Tuning the lattice parameter b of SnO (Cmce) through the pressure

At which pressure does the lattice parameter b of SnO (Cmce) reach 5.087 Å, to within 0.020 Å? Calculations with HSE06+D3 in VASP 6.6.1 answer the question. The available runs cover 0, 2, 4 and 6 GPa and nothing in between.

A first run at 4 GPa returns 4.963 Å.

The value so far is too low. Since pressure usually shortens the lattice parameters, the next setting to try is 0 GPa, which gives 5.263 Å.

A straight line through the last two runs reaches the target at about 2.3 GPa. The nearest available setting is 2 GPa, which gives 5.086 Å.

The value meets the target of 5.087 Å within the tolerance. The search is complete after three runs.